This record asks which of 13 crystals that contain titanium has a formation energy of -1.227 eV/atom, to within 0.100 eV/atom. The formation energy is calculated for one candidate at a time with LDA in VASP 6.6.1.

Previous calculations supply the mean nearest-neighbour distance of each candidate, shown in the table that follows.

```
candidate,structure,mean nearest-neighbour distance (Å)
HfTi3Si8,C222,2.522
TiTaSi2,Pmm2,2.634
ZrHf2TiO8,P-42m,1.977
CaTiN2,I-42d,2.020
Zr3TiSe8,Pmm2,2.619
BaCaHfTiO6,I-4,2.088
TiGeO4,Cmmm,1.897
HfTiO4,Pc,1.900
TiTaAl6,Cmmm,2.674
TiNb2N3,P-3m1,2.146
Ti2GeSnC2,P3m1,2.103
Ti2NbC2N,I4mm,2.101
HfTiO4,P2/c,1.931
```

Earlier work on crystals that contain titanium suggests that their mean nearest-neighbour distances and formation energies mostly rise together, a larger mean nearest-neighbour distance going with a higher formation energy. That guided the selection here.

BaCaHfTiO6 is calculated first and gives -3.633 eV/atom.

With the result too low, the next choice is HfTi3Si8, which has a larger mean nearest-neighbour distance (2.522 Å). The calculation gives -0.638 eV/atom.

To bring the value down, a candidate with a smaller mean nearest-neighbour distance is needed. Ti2GeSnC2, whose mean nearest-neighbour distance is 2.103 Å, gives 0.230 eV/atom.

Ti2GeSnC2 did not follow the expected tendency and moved away from the target, so mean nearest-neighbour distance is only a partial guide. Further candidates follow. As the result exceeds the target, the next candidate has a smaller mean nearest-neighbour distance. Ti2NbC2N (2.101 Å) yields -1.247 eV/atom.

The result lies within the tolerance, which makes this the crystal being looked for.